**Screening crystals of three elements for a target effective hole mass**

We look for a crystal with an effective hole mass of 1.72 mₑ, within 0.05 mₑ, among 10 crystals of three elements. Each candidate is calculated separately with PBEsol, using the unnamed code.

Earlier calculations provide the band gap for every candidate. These values are collected in the following table.

| candidate | structure | band gap (eV) |
|---|---|---|
| MgHgS2 | I-42d | 1.2 |
| Zn4PbSe5 | R3m | 0.6 |
| Cs4Au6S5 | P31m | 2.2 |
| TiSiC2 | Ima2 | 1.1 |
| CsRbO2 | Imm2 | 1.7 |
| ScInN2 | Pmn2_1 | 1.5 |
| Sr3Si2Sb4 | C2/c | 0.4 |
| Ge3SnS8 | C2 | 2.0 |
| Al5As2P3 | Imm2 | 1.2 |
| CaMg3Se4 | Cm | 2.4 |

The search is guided by a trend seen in earlier results for crystals of three elements, where a larger band gap mostly comes with a larger effective hole mass.

Starting with Zn4PbSe5, we obtain 0.42 mₑ. Since the last result is too low, Cs4Au6S5 is chosen next for its larger band gap of 2.2 eV. The calculation gives 2.67 mₑ. A straight line through the last two results puts the target at a band gap of about 1.5 eV. Of the crystals left, ScInN2 comes nearest (1.5 eV), and it gives 1.10 mₑ. A straight line through the last two results puts the target at a band gap of about 1.8 eV. Of the candidates left, CsRbO2 (1.7 eV) comes nearest, and it gave 1.78 mₑ. The closest that any computed crystal came was 1.78 mₑ, for CsRbO2. The earlier results and the search rule suggest that a crystal meeting the target of 1.72 mₑ would have a band gap between 1.5 eV and 1.7 eV. As no untried candidate lies between these two values, the search ends at this point with no crystal found.